# Searching crystals of space group Cm that contain sulfur for a chosen effective hole mass

Here are 11 crystals of space group Cm that contain sulfur. We want one whose effective hole mass comes to 0.81 mₑ, within 0.02 mₑ. Candidates are calculated one after another with PBE+D3(BJ) in GPAW 26.7.0. The following table shows the minimum direct gap of each candidate. These values come from earlier calculations.

| candidate | minimum direct gap (eV) |
|---|---|
| Mo4Se3S5 | 1.3 |
| ZrHf2Se4S2 | 0.6 |
| W4SeS7 | 1.4 |
| Mo4Te3S5 | 0.9 |
| ZrHf3SeS7 | 0.7 |
| W2MoTeS5 | 1.5 |
| Ga7InSe4S4 | 1.0 |
| ZrSnSe3S | 0.6 |
| WMo2Se2S4 | 1.3 |
| Ga6SeS5 | 1.3 |
| HfSn2Se2S4 | 0.9 |

Earlier results for crystals of space group Cm that contain sulfur show a pattern. Those with a larger minimum direct gap mostly have a larger effective hole mass. That helps steer the search. The first calculation is for HfSn2Se2S4. It yields 0.52 mₑ. The result falls short. We turn to a crystal with a larger minimum direct gap: Mo4Se3S5, at 1.3 eV. Its result is 0.80 mₑ. It lies within the tolerance, so this is the crystal that was sought. The search took two runs.